This experiment determines, with PBEsol in GPAW, the pressure at which SiC (wurtzite) has a change in volume per atom within 0.3 % of -7.3 %. The available settings are limited to 5, 10, 15 and 20 GPa, and each run uses one of these.

At 5 GPa the first result is -2.1 %. The first run used an end setting of the range and its result was too high, so only settings on one side remain. The next is 10 GPa, which gives -4.0 %. On a linear estimate the target lies at about 18.7 GPa. Of the settings available, 20 GPa is nearest. It gives -7.4 %. The value is within the tolerance, which ends the search after three runs.